We seek the strain along [0001] under uniaxial stress at which Zn3GaInO6 (R3m) has a transverse strain of 0.732 %, to within 0.100 %. The answer comes from PET-MAD-S 1.6 calculations run in UPET. The accessible settings are limited to -3, -1.5, +1.5 and +3 %.

The first setting tried is +3 %. It gives −0.863 %. The value so far is too low. It is known that a crystal that is stretched in one direction usually shrinks across it. The next run therefore uses +1.5 %, which gives −0.452 %.

Drawing a straight line through the two latest points places the target near −2.8 %. The run is made at −3 %, the nearest available setting, and gives 0.979 %. The results at −3 % and +1.5 % bracket the target. A run at −1.5 %, which lies between them, gives 0.467 %. The neighbouring settings −3 % and −1.5 % bracket the target of 0.732 %. Neither result lies within the tolerance. The closer of the two is −3 %, with 0.979 %. A straight line between the two results reaches the target at about −2.3 %.